Using VASP 6.6.1 with HSEsol, we search for the strain along [0001] under uniaxial stress at which the band gap of ZnCdSeS (P3m1) equals 1.48 eV, allowing 0.02 eV. The crystal structures were relaxed beforehand with PBEsol. Runs can be performed at 0, +1.2, +2.4 and +3.6 %, but not at any intermediate setting.

We start at 0 %, which gives 1.61 eV.

A value that is too high at an end setting leaves only one direction open. Moving that way, we try +2.4 % next and find 1.45 eV.

With the target between the values at 0 % and +2.4 %, we run at +1.2 % and get 1.53 eV.

Between the neighbouring settings +1.2 % and +2.4 % the result passes through 1.48 eV, yet neither run falls within the tolerance. Of the two, +2.4 % is closer, giving 1.45 eV. Interpolating linearly, we expect the target at roughly +1.9 %.